We want a crystal with a maximum zone-centre phonon frequency without LO shift of 159 cm⁻¹, give or take 10 cm⁻¹, from a set of 15 crystals with the rock-salt structure. Each candidate gets its own PET-OMat-S calculation in UPET. Here is the mean nearest-neighbour distance of each candidate, from earlier calculations.

```
candidate  mean nearest-neighbour distance (Å)
GeC                                       2.19
LaSb                                      3.27
CeO                                       2.49
LiI                                       3.01
NbC                                       2.25
LaO                                       2.58
SiC                                       2.03
YN                                        2.45
TiO                                       2.14
TmP                                       2.79
ScN                                       2.26
LaSe                                      3.05
BaS                                       3.23
YTe                                       3.08
SrS                                       3.03
```

We can use a trend seen before in crystals with the rock-salt structure: a larger mean nearest-neighbour distance mostly comes with a lower maximum zone-centre phonon frequency without LO shift. It points to the next candidate.

First up is CeO, with a maximum zone-centre phonon frequency without LO shift of 374 cm⁻¹. The last result sits above the target. Next comes BaS, with its larger mean nearest-neighbour distance of 3.23 Å, and it gives 136 cm⁻¹. By a linear estimate, the target needs a mean nearest-neighbour distance of about 3.16 Å. Among the remaining crystals, YTe is closest at 3.08 Å. Its result is 166 cm⁻¹. That fits the target of 159 cm⁻¹. The crystal is found after three runs.